Which of 16 crystals that contain tantalum has a volume per atom of 14.490 Å³, within 0.300 Å³? The volume per atom is calculated with PBEsol in the unnamed plane-wave code, one candidate at a time. The mean atomic mass, already known, is listed for each candidate:

```
candidate                  mean atomic mass (u)
TiTaW2 (P2/m)                               149
HfTaW2O8 (P2/m)                              71
Ta2Be (I4/mcm)                              124
TaAlN2 (P3m1)                                59
TiTa2NbGe4 (I-4m2)                           99
TaAgO3 (cubic perovskite)                    67
TiTaWC3 (P3m1)                               75
Mg2TaPt3 (P4/mmm)                           136
Ti6Ta (I4/mmm)                               67
Ta3NbO8 (Cm)                                 64
TaGaO4 (I-4m2)                               52
TaW2Mo (P4/mmm)                             161
Ta3Ag (Cu3Au type)                          163
Ta3PtSi4 (Pm)                               106
TaNb3C4 (Pm-3m)                              63
TiTaSi2Ge2 (F222)                            72
```

Among crystals that contain tantalum, a higher mean atomic mass has mostly gone with a larger volume per atom in earlier results, and the choice follows this. Start with TiTaW2: 16.095 Å³. To come down, the search turns to a lower mean atomic mass: Ta2Be (mean atomic mass 124 u) yields 14.454 Å³. The result meets 14.490 Å³ within the tolerance, and this crystal is the one looked for.